Which of these 9 crystals that contain ruthenium has a density of states near the Fermi level of 0.83 states/eV per atom, within 0.02 states/eV per atom? To answer that, the candidates were calculated one at a time with HSEsol in the unnamed code. Before these calculations, the structures were relaxed with r2SCAN, which is a different method from the one used for the values here. Before starting, we already had the mean atomic mass for all candidates, given in the following table.

```
candidate  structure  mean atomic mass (u)
RhRu          P4/nmm                 102.0
Pt3Ru2          R-3m                 157.5
Ru3MoSi2      P4/mmm                  75.9
PdRu          P4/nmm                 103.7
IrRu          P4/nmm                 146.6
Ru3WSi2       P4/mmm                  90.5
VRu3        P6_3/mmc                  88.5
Al5Co4Ru      P4/mmm                  47.2
TaRu3Si2      P4/mmm                  90.1
```

A helpful pattern from earlier work on crystals that contain ruthenium is that those with a higher mean atomic mass mostly have a higher density of states near the Fermi level. We can use that to decide which candidate to try.

The first candidate is Al5Co4Ru, and its density of states near the Fermi level comes out at 0.17 states/eV per atom.

The value is too low. Going to a higher mean atomic mass leads to PdRu at 103.7 u, which gives 0.78 states/eV per atom.

Since the value falls short, the next candidate is IrRu, whose mean atomic mass of 146.6 u is higher. The result is 0.71 states/eV per atom.

The rule of thumb did not hold for IrRu, whose value moved away from the target. The mean atomic mass is only part of the picture, and the search goes on. Since the value falls short, the next candidate is Pt3Ru2, whose mean atomic mass of 157.5 u is higher. The result is 0.83 states/eV per atom.

This crystal is the answer, since its result is within the tolerance of the target.